# A target band gap among crystals of space group P-43m that contain selenium

We have 11 crystals of space group P-43m that contain selenium and want the one whose band gap is 2.91 eV, give or take 0.04 eV. Using WC in FLEUR MaX-R8.1, we compute the band gap candidate by candidate. The structures used here had already been relaxed with PBEsol. The mean atomic mass is already known for every candidate, as listed below.

\begin{tabular}{lr}
\hline
candidate & mean atomic mass (u) \\
\hline
Mg3HgSe4 & 73.7 \\
Be4Te3Se & 62.2 \\
NbAu3Se4 & 125.0 \\
Mg3PbSe4 & 74.5 \\
NbAg3Se4 & 91.6 \\
NaLi7Se4 & 32.3 \\
Mg3CdSe4 & 62.7 \\
NbCu3Se4 & 74.9 \\
Zn4SeS3 & 54.6 \\
TaCu3Se4 & 85.9 \\
VCu3Se4 & 69.7 \\
\hline
\end{tabular}

Earlier results for crystals of space group P-43m that contain selenium show that those with a higher mean atomic mass mostly have a smaller band gap. We use this to guide the choice.

Our first calculation, for VCu3Se4, gives 0.82 eV. Since the result is below the target, we pick NaLi7Se4, with a lower mean atomic mass of 32.3 u. Result: 2.92 eV. At 2.92 eV, NaLi7Se4 reaches the target. The search needed two runs.